## Identifying a crystal with a specified band gap among crystals that contain magnesium

This section searches 15 crystals that contain magnesium for a band gap of 1.637 eV, with a tolerance of 0.100 eV. The band gap of each candidate is computed in turn with FLEUR at the PBE level. The geometries were taken from earlier relaxations with r2SCAN.

For all candidates the mean atomic mass is known in advance. The values are:

| candidate | structure | mean atomic mass (u) |
|---|---|---|
| MgTe | rock salt | 76.0 |
| MgInAg2 | Heusler | 88.7 |
| MgZn2 | cubic Laves | 51.7 |
| MgZnO2 | Pmm2 | 30.4 |
| MgCdS2 | R-3m | 50.2 |
| MgZnSe2 | R-3m | 61.9 |
| Mg3As2 | Pn-3m | 44.6 |
| MgHg2Te2Se | P3m1 | 126.6 |
| MgZnHg2O4 | Pmmm | 69.4 |
| MgAu | P4/nmm | 110.6 |
| La2MgO4 | I4/mmm | 52.3 |
| Mg6TeSeO12 | R-3 | 27.2 |
| MgCd3O4 | Pm-3m | 53.2 |
| MgS | rock salt | 28.2 |
| MgScAu6 | P-6m2 | 156.4 |

For crystals that contain magnesium, earlier results indicate that the band gap is mostly smaller when the mean atomic mass is higher. This rule guided the next choice.

The first candidate is MgInAg2, with a band gap of 0.000 eV.

Too low a value calls for a lower mean atomic mass. The next candidate, MgZnO2 with 30.4 u, gives 1.601 eV.

The search ends here, as this crystal fits the target. In total, two runs were made.